Question: which of the 12 films with (010) faces reaches an ionisation energy of 5.2 eV, within 0.1 eV? It is answered by calculating one candidate at a time with HSE06@PBE in GPAW. All structures come from an earlier relaxation with PBE, a different method. For each candidate, earlier calculations provide the band gap:

```
candidate          crystal structure    film  band gap (eV)
TlAgSe(010)                     Pnma   9.4 Å          1.885
Zn3Be3Se2S4(010)                  Cm   5.6 Å          3.337
MgHf2O5(010)                    Cmcm  10.4 Å          5.199
PbCO3(010)                      Pnma   5.2 Å          5.432
Cd4Te3Se(010)                     Cm   4.6 Å          2.835
Ge5Te4S(010)                      Cm   6.2 Å          1.078
AlGa5P6(010)                      Cm  11.7 Å          1.845
Al2GaSb3(010)                   Imm2   6.6 Å          0.617
CaF2(010)                       Pnma   5.5 Å          8.886
ZnCd3Te2Se2(010)                  Cm   8.9 Å          2.091
ZnSiN2(010)                   Pna2_1   6.3 Å          3.667
Bi2Sb2Te3Se3(010)                 Cm   4.2 Å          2.378
```

To choose the next candidate, use the trend seen earlier for films with (010) faces: those with a larger band gap mostly have a higher ionisation energy.

The search begins with Cd4Te3Se(010), which gives 6.1 eV.

Above the target: a smaller band gap is needed, and AlGa5P6(010), at 1.845 eV, gives 5.8 eV.

To bring the value down, Ge5Te4S(010) is taken next, since its band gap is smaller (1.078 eV). The result is 5.2 eV.

Here the crystal meets the target of 5.2 eV, and no further candidates need checking.